For GeSnSe2 (R-3m), the mean nearest-neighbour distance is to be brought to 2.8512 Å, within 0.0020 Å, by choosing the shear strain between [11-20] and [1-100]. Calculations with PET-OMat-S in UPET at different settings settle the question. Calculations are available only at 0, +1.8, +3.6 and +5.4 %, so the answer has to be chosen from among these settings.

At 0 %, the first run gives a value of 2.8968 Å. We started at one end of the available settings, and the value there is too high. Only the settings on the opposite side can help, so the next run uses +1.8 % and yields 2.8815 Å. A linear estimate based on the last two runs gives about +5.4 %. The nearest possible setting, +5.4 %, yields 2.8512 Å. Since this lies within the tolerance of the target value, we stop here, having made three runs in total.

The table below lists every run described above, in the order in which it was carried out.

| strain (%) | mean nearest-neighbour distance (Å) |
|---|---|
| 0 | 2.8968 |
| 1.8 | 2.8815 |
| 5.4 | 2.8512 |